The question is which of the 13 crystals of space group P4/mmm that contain nitrogen reaches an effective electron mass of 0.34 mₑ within 0.02 mₑ. Each candidate gets its own calculation with r2SCAN in VASP. The candidates and their minimum direct gaps from earlier calculations are listed in the table.

```
candidate	minimum direct gap (eV)
YSc2AlN4	0.603
CsMg4AsN2	0.855
RbN3	4.236
LaMgNO	1.137
KN3	4.051
YScAl2N4	0.869
Sc5InN6	0.549
CaMg2PN	0.641
YMgNO	1.551
CsN3	4.371
ScAl2InN4	1.470
ScInN2	1.314
BaTaNO2	0.715
```

In crystals of space group P4/mmm that contain nitrogen, minimum direct gap and effective electron mass mostly rise together, according to earlier results. So a larger minimum direct gap points to a larger effective electron mass. This guides the choice.

The search starts with YSc2AlN4, whose effective electron mass is 0.25 mₑ.

That is too low. The next candidate has a larger minimum direct gap. It is ScInN2, at 1.314 eV, and it gives 0.13 mₑ.

The result for ScInN2 moved away from the target, against the rule of thumb. So the minimum direct gap is not all that counts. The search goes on. To bring the value up, the next candidate has a larger minimum direct gap: KN3 (4.051 eV). It returns 0.71 mₑ.

The result is above the target, so a crystal with a smaller minimum direct gap comes next. This is ScAl2InN4, with 1.470 eV. Its result is 0.33 mₑ.

This crystal meets the target of 0.34 mₑ. The search stops here.